### Searching crystals of space group Cm that contain selenium for a given band gap

Here we have 12 crystals of space group Cm that contain selenium, and we want the one whose band gap is 0.933 eV, within 0.100 eV. We'll compute band gap candidate by candidate with GLLB-SC in GPAW 26.7.0. For the structures, we started from ones relaxed with r2SCAN. For guidance, this is the known mean atomic mass of each candidate:

```
candidate    mean atomic mass (u)
Hf2Ti2SeS7                   63.0
Mg2ZnCdSeS3                  50.2
Al2GaInSe6                   71.2
Mg5CdSe4S2                   51.2
SnPb2Te2Se                  144.5
Mg5PbSe4S2                   59.1
Mg5PbTeSe4S                  67.0
Cd5PbSe4S2                   95.8
Cd6TeSeS4                    84.1
Pb2TeSe                     155.2
Zn2Cd2TeSe3                  90.0
Mg5PbTe2Se4                  75.0
```

Looking at earlier results for crystals of space group Cm that contain selenium, we see that a higher mean atomic mass usually comes with a smaller band gap. That tells us where to look. First up is Mg5PbSe4S2: 2.942 eV. Since the result is above the target, we pick Cd5PbSe4S2 with its higher mean atomic mass of 95.8 u. That gives 1.577 eV. Too high. Next is SnPb2Te2Se, whose mean atomic mass is higher at 144.5 u, and it gives 0.910 eV. This one meets the target of 0.933 eV within the tolerance, which makes it the crystal we were after.